Finding the pressure that gives NiCu2Sn (F-43m) a chosen Fermi velocity

Calculations with r2SCAN in VASP are used to find the pressure at which NiCu2Sn (F-43m) has a Fermi velocity of 9.463 ×10⁵ m/s. A deviation of up to 0.030 ×10⁵ m/s is accepted. The structures were relaxed with a different method, PBE, before these calculations. Only 0, 5, 10 and 15 GPa are possible as settings for the runs.

A first run at 0 GPa gives 8.795 ×10⁵ m/s. The first run used a setting at one end of the range, and its result was too low. Only settings on one side of it remain. The next run uses 10 GPa and gives 9.260 ×10⁵ m/s.

Drawing a straight line through the last two results puts the target near 14.4 GPa. The next run is at 15 GPa, the nearest setting available, and gives 9.447 ×10⁵ m/s. This is within the tolerance, and the search ends after three runs.